**Finding the strain along [010] under uniaxial stress that gives Si4Ge4Sn3Pb (Cm) a chosen uniaxial stress**

The question is which strain along [010] under uniaxial stress gives Si4Ge4Sn3Pb (Cm) a uniaxial stress of -0.48 GPa, with a tolerance of 0.10 GPa. Runs with PBEsol in GPAW 26.7.0 settle it. The calculations cover only the settings -1, -0.5, +0.5 and +1 %.

A first calculation at +0.5 % returns 0.47 GPa. So far the value is too high. Given that more stretching needs more tensile stress, the search turns to -1 %, where the calculation yields -0.97 GPa. A straight line through the two latest runs meets the target near -0.49 %. The closest setting on offer is -0.5 %. It returns -0.48 GPa. With this value inside the tolerance, the search stops. It takes three runs in all.